## Finding a wanted mean nearest-neighbour distance among crystals that contain indium

Among 12 crystals that contain indium, we look for a mean nearest-neighbour distance of 2.442 Å, give or take 0.020 Å. The candidates are calculated one after another using PW91 in GPAW 26.7.0. For every candidate, the mean atomic mass is already known and listed here.

\begin{tabular}{lrr}
\hline
candidate & structure & mean atomic mass (u) \\
\hline
In2CdO4 & spinel & 58.0 \\
In2SbAs & P-4m2 & 106.6 \\
InAlN2 & P4/mmm & 42.5 \\
In4As3P & Amm2 & 89.4 \\
AlInAsP & Pmm2 & 61.9 \\
AlGaInAs3 & Imm2 & 72.7 \\
In2AsP & R3m & 83.9 \\
GaIn3Se4 & I-42m & 91.3 \\
Ba2InAgO4 & P4/mmm & 70.2 \\
AlIn2N3 & I-4m2 & 49.8 \\
InBAsP & Pmm2 & 57.9 \\
InAs & zinc blende & 94.9 \\
\hline
\end{tabular}

We let earlier results for crystals that contain indium guide the choice. In those, the ones with a higher mean atomic mass mostly have a larger mean nearest-neighbour distance. The search begins with InAs, which gives 2.673 Å. Since the result is above the target, we pick a crystal with a lower mean atomic mass, namely Ba2InAgO4 (70.2 u). It gives 2.257 Å. A straight line through the last two results puts the target at a mean atomic mass of about 81.2 u. Of the crystals left, In2AsP comes nearest, at 83.9 u, and gives 2.602 Å. The last two results, joined by a straight line, call for a mean atomic mass of about 77.5 u. We take AlGaInAs3, the nearest remaining match at 72.7 u, and get 2.522 Å. After four runs, the search ends without a match. Judging by the results so far and the rule that guided the search, the crystal we want should have a mean atomic mass between 70.2 u and 72.7 u, but none of the untried candidates falls in that range. The closest result came from AlGaInAs3, at 2.522 Å.